Among 11 crystals of three elements, we look for a volume per atom of 13.83 Å³. A deviation of up to 0.90 Å³ is accepted. Candidates are calculated one by one with r2SCAN, using GPAW.

For every candidate, we already know the mean atomic mass:

| candidate | mean atomic mass (u) |
|---|---|
| TiSeS (P3m1) | 52.97 |
| Bi2Te2Se (R-3m) | 150.43 |
| GaGeTe (R-3m) | 89.98 |
| MoSeS (P-3m1) | 68.99 |
| BaTiO3 (cubic perovskite) | 46.64 |
| BiTeBr (P3m1) | 138.83 |
| Ti2GaC (P6_3/mmc) | 44.37 |
| EuMg2Sb2 (P-3m1) | 88.82 |
| Ti2AlC (P6_3/mmc) | 33.68 |
| CsSnI3 (cubic perovskite) | 126.46 |
| CrSBr (Pmmn) | 54.65 |

Earlier results for crystals of three elements give a useful rule. A higher mean atomic mass mostly comes with a larger volume per atom. So the mean atomic mass guides the choice. The first candidate is CsSnI3. Its volume per atom comes out at 47.80 Å³. Above the target. Next candidate: Ti2AlC, with a lower mean atomic mass of 33.68 u. Result: 13.85 Å³. That matches the target. The search stops here.